This section determines the biaxial strain in the (001) plane for which the volume per atom of FeP4 (C2/c) is 13.334 Å³ within 0.070 Å³. All runs use PBEsol in VASP 6.6.1. Runs are available at -4.5, -3, -1.5 and 0 % and at no intermediate or further settings.

The first calculation is done at 0 % and gives 14.188 Å³. So far the result is too high. From physics, stretching a crystal usually gives it more volume. Accordingly, −3 % was run next, and it gave 13.484 Å³. The change was in the right direction but too small. Going further, to −4.5 %, gives 13.149 Å³. The target of 13.334 Å³ lies between the results for −4.5 % and −3 %, which are neighbouring settings, but neither result is within the tolerance. The closest is −3 %, with 13.484 Å³. A straight line between the two results reaches the target at about −3.7 %.